Choosing from crystals of four elements on the basis of minimum direct gap

The 9 crystals of four elements considered here are calculated one at a time with PBEsol in the unnamed plane-wave code, until one gives a minimum direct gap of 1.636 eV within 0.100 eV. Values of the formation energy from earlier calculations are given for each candidate in the table below.

```
candidate	structure	formation energy (eV/atom)
ZrSiN2O	Cc	-1.85
CsY2CuS4	Cmcm	-1.72
La2ScAlO6	P2_1/c	-3.49
SrTaNO2	Ama2	-2.50
Sc3GaInN5	R3m	-1.20
NaLiCu2O2	Immm	-1.04
Cs2LiLaF6	Fm-3m	-3.30
Sc2GaInN4	P2_1/m	-0.97
Sc3Ga2InN6	Cm	-1.02
```

In earlier results for crystals of four elements, those with a higher formation energy have mostly shown a smaller minimum direct gap. The search makes use of this.

Starting with Sc3Ga2InN6, one obtains 1.407 eV. With the result below the target, Sc3GaInN5 follows, having a formation energy of -1.20 eV/atom, which is lower. Its result is 1.687 eV. This crystal meets the target within the tolerance and is the one sought, found after two runs.